Using PBEsol+D3 in GPAW, we calculate the effective hole mass of 13 crystals of four elements one by one until a value of 1.409 mₑ, within 0.050 mₑ, is found. The crystal structures used here had been relaxed beforehand with PBEsol.

We begin from the band gap of the candidates, taken from earlier calculations and given in the table that follows.

\begin{tabular}{lrr}
\hline
candidate & structure & band gap (eV) \\
\hline
Zn3CdSeS3 & Pm & 1.505 \\
MgZnHgTe3 & Imm2 & 0.691 \\
Cs2Pb2Br3Cl3 & P-4m2 & 1.554 \\
Si2GeSnO8 & Cmm2 & 2.401 \\
Zn2CdHgS4 & Pm & 0.786 \\
Al2InAsP2 & P3m1 & 1.261 \\
Si2GeSnO8 & Immm & 2.457 \\
Mg3ZnCd2Te6 & P31m & 1.310 \\
Al2Ga4As3P3 & P1 & 1.294 \\
Al4Bi2SbP & I-42m & 0.540 \\
Mg3Zn2CdTe6 & P31m & 1.313 \\
Mg3ZnS2O2 & Cmmm & 2.169 \\
NaCuH2O2 & C2 & 1.961 \\
\hline
\end{tabular}

For crystals of four elements, earlier results indicate that the effective hole mass is mostly larger where the band gap is larger. The choice of candidates follows this trend.

The first candidate is Mg3ZnS2O2. Its effective hole mass is 1.179 mₑ. This is too low, so the next candidate should have a larger band gap. We take Si2GeSnO8 (Cmm2), with a band gap of 2.401 eV, and obtain 1.381 mₑ. This is close enough to the target of 1.409 mₑ, so this is the crystal we set out to find.